I want to find the biaxial strain in the (001) plane at which Ga2O3 (Pbcn) has a density of 6.35 g/cm³, to within 0.02 g/cm³. The runs use SevenNet-0 in SevenNet. Runs are possible only at the following settings: -2.4, -1.2, 0, +1.2 and +2.4 %.

The first run, at -1.2 %, gives 6.44 g/cm³. So far the result is too high. It is known that stretching a crystal usually lowers its density. That points to +1.2 % as the next setting, and it gives 6.27 g/cm³. From the last two runs, a linear estimate gives +0.1 %. The closest setting available is 0 %, and it gives 6.35 g/cm³. This meets the target of 6.35 g/cm³ within the tolerance, which ends the search.